### Screening crystals that contain gallium by band gap

I look for a band gap of 0.977 eV, within 0.070 eV, among 14 crystals that contain gallium. Each candidate is calculated separately with r2SCAN+D3(BJ) in VASP. The structures were relaxed beforehand with r2SCAN.

Each candidate with its known mean atomic mass:

| candidate | structure | mean atomic mass (u) |
|---|---|---|
| Ga2InSbAs2 | P3m1 | 88 |
| Al5GaSb2As4 | Cm | 62 |
| GaAlP2 | Cm | 40 |
| Ga2InBi2P | P3m1 | 117 |
| Ga3As2N | Imm2 | 62 |
| Al2Ga3InAs6 | Pm | 69 |
| Ga3Cu2 | P-3m1 | 67 |
| GaSb | I-4m2 | 96 |
| Ga3AlN4 | Cm | 37 |
| Ga6SbAs2P3 | Cm | 65 |
| GaSiP | R3m | 43 |
| GaCu2AgSe4 | I-42m | 78 |
| Al2Ga3In5Sb10 | Pm | 103 |
| Al4Ga2AsP5 | Cm | 40 |

Previous results for crystals that contain gallium link mean atomic mass and band gap. Those with a higher mean atomic mass mostly have a smaller band gap, and I choose on that basis. First candidate: Ga3AlN4. Result: 2.868 eV. That is above the target. Next is Ga2InSbAs2, with a higher mean atomic mass of 88 u. Result: 0.000 eV. A straight line through the last two results puts the target at a mean atomic mass of about 71 u. Of those left, Al2Ga3InAs6 comes nearest, at 69 u. It gives 1.034 eV. This crystal fits, which ends the search.